# Shear strain between [110] and [001] required for a target mean nearest-neighbour distance in HfNi5 (F-43m)

HfNi5 (F-43m): the shear strain between [110] and [001] is sought at which the mean nearest-neighbour distance equals 2.4524 Å within 0.0020 Å. Runs use SevenNet-0 in SevenNet 0.13.0. Runs are available only at 0, +1.5, +3 and +4.5 %.

The search begins at +3 %, with a result of 2.4618 Å. Since the value is too high and a single run gives no direction, the next run is at +4.5 %. Result: 2.4512 Å. This meets the target of 2.4524 Å within tolerance, so no further runs are needed. Interpolating between the runs gives about +4.33 % for exactly 2.4524 Å.